At which pressure does the density of NaNbH3O (P-1) come to 3.83 g/cm³, to within 0.03 g/cm³? This is answered here by PBE calculations using the unnamed plane-wave code. No settings other than 0, 3, 6 and 9 GPa are available for runs.

The first run, at 0 GPa, gives 3.13 g/cm³. So far the value is too low. It is known that pressure raises the density, and the search is therefore moved to 6 GPa, where 3.77 g/cm³ results.

The direction is correct, but a larger step is needed. At 9 GPa, a value of 3.93 g/cm³ is found. A setting that meets the tolerance is not found. The target, 3.83 g/cm³, is bracketed by the results for the neighbouring settings 6 GPa and 9 GPa. The closer of these is 6 GPa, which gives 3.77 g/cm³. An estimate of about 7.1 GPa for the setting that would reach the target is obtained by linear interpolation.